The aim is to find, among 13 sheets that contain tin, a crystal with a minimum direct gap of 0.35 eV, allowing 0.06 eV. Calculations with rev-vdW-DF2 in VASP 6.6.1 are done for one candidate after another. Earlier calculations give the mean nearest-neighbour distance of each candidate, as listed in the following table.

| candidate | form | mean nearest-neighbour distance (Å) |
|---|---|---|
| SnO2 | 5 layers | 2.12 |
| GeSnBi4Te8 | 2 layers | 3.06 |
| Sn2SeS | 3 layers | 2.68 |
| SnSb2Te2S2 | 2 layers | 2.89 |
| GeSnSe4 | single layer | 2.62 |
| MoSnO5 | single layer | 1.88 |
| Ge5Sn3Se4S4 | 2 layers | 2.54 |
| Pt2SnS6 | 2 layers | 2.42 |
| PtSn2S6 | 2 layers | 2.48 |
| SnS2 | 5 layers | 2.59 |
| SnPbTe2 | 3 layers | 2.98 |
| SnAsSe3 | 2 layers | 2.50 |
| GeSnSe2S2 | single layer | 2.53 |

For sheets that contain tin, earlier results indicate that the minimum direct gap is mostly smaller where the mean nearest-neighbour distance is larger. This relation helps in choosing which candidate to try. Starting with MoSnO5, we obtain a minimum direct gap of 2.87 eV. As the value is too high, the next candidate should have a larger mean nearest-neighbour distance. For SnSb2Te2S2, with 2.89 Å, the calculation gives 0.19 eV. Being below the target, this result leads us to GeSnSe4, which has a smaller mean nearest-neighbour distance of 2.62 Å. The calculation returns 0.34 eV. That crystal meets the target within the tolerance, so the search concludes here, having taken three runs.